Out of 9 crystals that contain thallium, which one has a volume per atom of 28.69 Å³ within 0.20 Å³? Candidates are calculated one at a time with revPBE in SIESTA to answer this. For all candidates the mean atomic mass is known in advance, as shown in the following table.

```
candidate	mean atomic mass (u)
GaTlBi2 (P4/mmm)	173.02
Na4Tl3Cd (P-4m2)	102.19
CaTl3 (Cu3Au type)	163.30
TlBiS2 (R-3m)	119.37
VTl3Se4 (I-43m)	122.50
MgTl2C2 (P-3m1)	91.42
NbTl3Se4 (I-43m)	127.74
InTl (R-3m)	159.60
TaTl3Se4 (I-43m)	138.75
```

Earlier results for crystals that contain thallium show that those with a higher mean atomic mass mostly have a larger volume per atom, which helps guide the choice of the next candidate.

1. InTl was calculated first and gives a volume per atom of 30.63 Å³.
2. That is too high, so the next candidate should have a mean atomic mass that is lower: TaTl3Se4, with 138.75 u. It gives 34.22 Å³.
3. This is a step away from the target for TaTl3Se4, which the rule of thumb did not predict, so the mean atomic mass is not the whole story. The search continues with the remaining candidates. Being too high, this calls for a candidate with a mean atomic mass that is lower. Na4Tl3Cd, at 102.19 u, gives 28.61 Å³.

That matches the target of 28.69 Å³, and the search ends after three runs.